For HoB2 (P6/mmm), the biaxial strain in the (0001) plane was sought at which the volume per atom equals 11.78 Å³ to within 0.03 Å³, using VASP with PBE+U. Only the settings -2, -1, 0 and +1 % can be used for the runs.

The first run, at 0 %, gave 11.94 Å³. It is known that stretching a crystal usually gives it more volume. Because the current value is too high, -2 % was chosen next, and it yielded 11.58 Å³.

A straight line through the last two runs reaches the target at about -0.9 %. The nearest available setting, -1 %, gave 11.76 Å³. This is within the tolerance of the target, and the search was ended after three runs.